**Search over share of O replaced by S for a chosen volume per atom of AlInO3 (R32)**

I want the share of O replaced by S that brings the volume per atom of AlInO3 (R32) to 10.990 Å³, within 0.500 Å³, and I find it through MACE-MPA-0 calculations in MACE. The workflow only runs at a fixed set of settings, so I can choose among 0, 33.3, 83.3 and 100 % and no other values.

I start at 33.3 %, which gives 16.643 Å³. Since the result is too high and one point does not show the direction, I add a run at 83.3 %. It yields 18.471 Å³. The last step went the wrong way, so I run at 0 %, on the other side. It gives 10.846 Å³. The value is within the tolerance, which completes the search in three runs.